This search goes through 8 films with (001) faces that contain oxygen one at a time, calculating the electron affinity with LDA in CP2K 2026.2, until one reaches 4.1 eV within 0.1 eV. Before these calculations, all structures were relaxed with r2SCAN.

The band gap of each candidate is known from earlier calculations:

```
candidate        crystal structure    film  band gap (eV)
CaMoO4(001)                 I4_1/a   5.7 Å          3.540
Ga2O3(001)                    C2/m  22.6 Å          1.050
GeO2(001)                   rutile   7.2 Å          0.447
TiO2(001)                     C2/m   6.3 Å          2.406
CaTiO3(001)                   Pnma   8.0 Å          2.109
ScGaO3(001)                   Pnma   5.0 Å          2.846
Al2Ga2GeO8(001)               C2/m  22.9 Å          1.442
NaIO4(001)                  I4_1/a  11.4 Å          2.395
```

Among films with (001) faces that contain oxygen, a larger band gap has mostly gone with a smaller electron affinity in earlier results. The search uses this as a guide.

The first candidate is Ga2O3(001), and its electron affinity comes out as 6.1 eV. Too high. Moving to a larger band gap, we try ScGaO3(001) (2.846 eV), which gives 4.1 eV. That is the one. Two runs in all.